KYMgN2 (P-4m2): solving for the pressure at a wanted band gap

Target: band gap of KYMgN2 (P-4m2) equal to 1.495 eV within 0.010 eV, varying pressure. Method revPBE+SOC, code GPAW 26.7.0. The structures had been relaxed with PBEsol beforehand. There are no runs outside 0, 1, 2, 3 and 4 GPa, so intermediate settings cannot be checked.

I began at 2 GPa and got 1.373 eV. The value is below target. To find the direction, a second run at 0 GPa gives 1.219 eV. Fitting a line through the last two results puts the target near 3.6 GPa. I ran the nearest setting, 4 GPa: 1.500 eV. The target was 1.495 eV, and this result is within the tolerance, which ends the search.